The aim is to locate the pressure for which SrZrRu6Si4 (P6/mmm) has a lattice parameter a of 5.439 Å, accurate to 0.004 Å, and Quantum ESPRESSO 7.5 calculations at the PBEsol level serve this purpose. Calculations are available only at 0, 2, 4 and 8 GPa, so the answer has to be drawn from these settings.

Starting at 0 GPa, one obtains 5.484 Å. The result so far was too high, and since pressure usually shortens the lattice parameters, the next run used 4 GPa, which gave 5.440 Å. The result is therefore close enough to the target, and the search concluded after two runs.